Search over the thickness of a film with (110) faces for a target electron affinity of InN (zinc blende)

I wanted to know at which thickness of a film with (110) faces the electron affinity of InN (zinc blende) would come to 4.4 eV, within 0.1 eV. This was worked out with PBE calculations in VASP. We were able to run the calculations at 3.6, 7.1, 10.7 and 14.3 Å and at no other settings.

At 14.3 Å, the first calculation gave 4.9 eV. Since the first run had been at the end of the available settings and its value was too high, the remaining candidates all lay on one side. Running 10.7 Å next gave 4.8 eV. Moving in the same direction, the next run was made at 7.1 Å, further on than before. It gave 4.6 eV. Since the last step moved toward the target without reaching it, the next run was made further on, at 3.6 Å, and gave 4.3 eV. This was within the tolerance of the target, so the search ended.